We want to find the pressure at which Ti2AlC (P6_3/mmc) has a density of 4.287 g/cm³, to within 0.020 g/cm³, using SevenNet-0 in SevenNet 0.13.0. Only the settings 0, 5, 10 and 15 GPa are available for runs, so the search is limited to these.

The first run, at 0 GPa, gives 4.006 g/cm³.
Our current value is too low. Physics points the way here: pressure raises the density. Following that, we moved to 5 GPa and obtained 4.152 g/cm³.
A straight line through the last two runs reaches the target at about 9.6 GPa. The nearest available setting is 10 GPa, and it gives 4.283 g/cm³.
This meets the tolerance, and the search is finished.